The biaxial strain in the (001) plane at which the volume per atom of YH3 (Fm-3m) reaches 8.72 Å³ within 0.01 Å³ is sought. It is determined by PET-OMat-S calculations with UPET. Calculations can be carried out only at -2.4, -1.2, 0, +1.2 and +2.4 %.

The first run, at 0 %, gives 8.63 Å³. It is known that stretching a crystal usually gives it more volume. With the current value too low, +1.2 % was therefore chosen next, and 8.68 Å³ was obtained.

A straight line through the last two runs reaches the target at about +2.2 %. The nearest available setting is +2.4 %, which gives 8.74 Å³. The target of 8.72 Å³ is bracketed by the adjacent settings +1.2 % and +2.4 %, neither of which is close enough. The best available result is therefore 8.74 Å³, from +2.4 %. A straight line between the two results reaches 8.72 Å³ at approximately +2.0 %.